### Selecting from crystals that contain oxygen by density

Among 11 crystals that contain oxygen, we look for one whose density equals 6.28 g/cm³ to within 0.10 g/cm³. The density is calculated with MACE-MPA-0+D3(BJ) in MACE, one candidate after another. The table below lists the mean atomic mass of every candidate, which is known in advance.

| candidate | structure | mean atomic mass (u) |
|---|---|---|
| H2O | P4_2nm | 6.00 |
| Si3GeO8 | Cmmm | 23.74 |
| MgSc3HfIn3O12 | C2 | 43.71 |
| Mg2TiSiO6 | Cm | 22.06 |
| Sc2O3 | R-3 | 27.58 |
| CsNbO3 | Amm2 | 54.76 |
| Zr3HfO8 | Pm | 48.35 |
| Mg4SiGeO8 | F-43m | 23.28 |
| La2ZnSnO6 | P4/mmm | 55.79 |
| Zn2GeSn2O8 | C2/m | 43.75 |
| NbSbO4 | Pmn2_1 | 46.44 |

For crystals that contain oxygen, earlier results suggest that the mean atomic mass and the density tend to rise together: a higher mean atomic mass mostly comes with a higher density. This helps us choose among the candidates.

Our first choice is Sc2O3, for which we obtain 3.71 g/cm³. Since the value is too low, the search turns to a higher mean atomic mass, choosing CsNbO3 (54.76 u). It gives 4.81 g/cm³. To raise the result, a candidate with a higher mean atomic mass is selected: La2ZnSnO6 (55.79 u), giving 7.14 g/cm³. So the search comes to an end without finding the crystal. If the guiding rule holds, its mean atomic mass ought to lie between 54.76 u and 55.79 u, and the results gathered so far agree with that, but no candidate we have not yet tried has a mean atomic mass in this range. The closest value we obtained was 7.14 g/cm³, for La2ZnSnO6.